Question: which of 11 crystals of four elements has a density of 3.717 g/cm³, within 0.100 g/cm³? The density is calculated for one candidate at a time, with r2SCAN+D3(BJ) in the unnamed code. For each candidate the table gives the mean atomic mass, which is known beforehand.

```
candidate,mean atomic mass (u)
In8TeSe6S (Cm),97.00
Sb4Te4SeS (P2/m),110.85
HC4IN (P-1),27.14
Zn2BeTeSe2 (P3m1),70.89
GaB3AsN3 (Pmm2),27.39
ZrHfV2Se8 (C2/m),83.61
AlGaIn2O6 (R3),42.23
Zn5Te2Se2S (R3m),77.21
Ga2In2Sb3As (Cm),101.16
Y2Bi2AsCl (P3m1),117.69
Bi5SbTe7Se2 (P3m1),147.85
```

Choice of candidate uses a trend from earlier results: among crystals of four elements, those with a higher mean atomic mass mostly have a higher density.

For Zn2BeTeSe2, taken first, the density is 5.281 g/cm³.

Since the value is too high, a crystal with a lower mean atomic mass is chosen next. This is HC4IN, with 27.14 u, and it gives 2.984 g/cm³.

The last two results, joined by a straight line, point to a mean atomic mass of about 41.10 u. Taking AlGaIn2O6, at 42.23 u, gives 6.526 g/cm³.

Drawing a straight line through the two latest points gives a mean atomic mass of roughly 30.26 u. GaB3AsN3, with 27.39 u, is nearest and yields 3.718 g/cm³.

This is the crystal that was looked for, so the search stops here.